Finding a specified minimum direct gap among crystals of three elements

Aim of this experiment: find, among 12 crystals of three elements, one with a minimum direct gap of 0.57 eV (tolerance 0.10 eV). Method: HSE06 in VASP 6.6.1, one candidate after the other. Before these calculations, all structures were relaxed with r2SCAN. Each candidate is listed below with its mean atomic mass, which is known in advance.

```
candidate	structure	mean atomic mass (u)
In2Ge2O7	C2/m	44.26
Al2Ga3As5	Imm2	63.77
In6As5P	Cm	91.21
Si4GeC5	P3m1	24.50
AlGa4P5	I-4m2	46.07
CuSbS2	Pnma	62.36
SrSnO3	Pnma	50.87
ZrTiO4	I-4m2	33.85
Sc3InN4	I4/mmm	38.21
MgZn3Te4	Amm2	91.36
ZnIn2Se4	I-4	87.27
Al6As5P	P3m1	47.29
```

The choice is guided by earlier results for crystals of three elements. In those, crystals with a higher mean atomic mass mostly show a smaller minimum direct gap.

We begin with Al2Ga3As5. Result: 1.92 eV. The value exceeds the target. A candidate with a higher mean atomic mass is In6As5P (91.21 u), and its result is 0.51 eV. That meets the target of 0.57 eV, so the search stops with this crystal.